Which of 9 films that contain scandium has an ionisation energy of 5.6 eV, within 0.1 eV? The ionisation energy is calculated with PBE in Quantum ESPRESSO, one candidate at a time. The following values of band gap for the candidates come from earlier calculations.

```
candidate         crystal structure                     film  band gap (eV)
YScO3(100)                     Pnma                    5.7 Å            3.1
ScInCdO4(11-20)                 R3m                    7.0 Å            1.5
ScN(001)                  rock salt                    4.5 Å            0.5
ScAlN2(110)                  P4/mmm                    8.7 Å            1.4
YSc2AlN4(110)                     –  10 Å, Al at the surface            0.5
Sc5GaN6(100)                   C2/m                   20.3 Å            0.2
YScN2(110)                   P4/mmm                    7.1 Å            0.2
ScAl2InN4(11-20)               R-3m                    6.2 Å            0.2
Sc2BiN3(010)                   Immm                    7.2 Å            0.5
```

Within films that contain scandium, band gap and ionisation energy mostly rise together in earlier results, with a larger band gap giving a higher ionisation energy. This guides which candidate comes next.

Calculated first, YSc2AlN4(110) gives an ionisation energy of 4.6 eV. The value falls short, so the next candidate has a larger band gap: ScInCdO4(11-20) (1.5 eV), giving 5.6 eV. Its result matches the target of 5.6 eV within the tolerance, and the search stops after two runs.